Screening crystals that contain sulfur for a target minimum direct gap

Using rVV10 in VASP, we calculate the minimum direct gap of 11 crystals that contain sulfur one at a time until we find one at 1.165 eV, within 0.050 eV. The crystal structures were relaxed beforehand with r2SCAN, a different method from the one used for these values.

The mean atomic mass is already known for each candidate and is listed in the table below.

| candidate | structure | mean atomic mass (u) |
|---|---|---|
| Mg2ZnCdS4 | Cm | 44.3 |
| BaZrS3 | Pnma | 64.9 |
| AgHgAsS3 | Cc | 79.9 |
| TlAgS | Pnma | 114.8 |
| Zn3TeSeS | Imm2 | 72.5 |
| Zn3CdSe2S2 | R3m | 66.3 |
| Zn2SeS | P3m1 | 60.4 |
| TiSn3S8 | R-3m | 55.0 |
| LuScAl2S6 | P2_1/c | 46.6 |
| CdPbSeS | P3m1 | 107.7 |
| SrSO3 | P2_1/m | 33.5 |

Earlier results for crystals that contain sulfur show that those with a higher mean atomic mass mostly have a smaller minimum direct gap. We use this to guide the choice of candidates. For the first candidate, Mg2ZnCdS4, the result is 1.934 eV. The result is above the target, which points to a crystal with a higher mean atomic mass. Next is Zn2SeS (60.4 u), giving 1.153 eV. This crystal meets the target within the tolerance, so no further candidates were needed after two runs.